The task is to find the biaxial strain in the (001) plane at which Zr3N2O3 (Cmc2_1) has a mean nearest-neighbour distance of 2.1205 Å, to within 0.0010 Å. The answer is sought through MACE-MPA-0 calculations in MACE. Results can be obtained at 0, +0.75, +1.5 and +2.25 % and at no other setting.

The initial run is made at 0 % and gives 2.0978 Å. The search has so far produced a value that is too low. Because stretching a crystal usually moves its atoms apart, it proceeds to +1.5 %, where the result is 2.1141 Å.

Drawing a straight line through the two latest results gives roughly +2.09 %. The run is made at +2.25 %, the nearest available, and returns 2.1204 Å. The result meets the target within the tolerance, and the search stops here, after three runs.